## Search over biaxial strain in its plane for a wanted minimum direct gap in WTe2 (single layer)

Runs with PBE in CP2K are to find the biaxial strain in its plane at which the minimum direct gap of WTe2 (single layer) is 0.865 eV, within 0.010 eV. The settings are limited to -0.8, 0, +0.8 and +1.6 %.

The first setting, 0 %, gives 1.013 eV. Too high, and the direction is not yet known, so a second run at -0.8 %: 1.094 eV. By a linear estimate the target lies at about +1.46 %. Next run at +1.6 %, the nearest setting: 0.869 eV. This is within tolerance, and the search ends after three runs.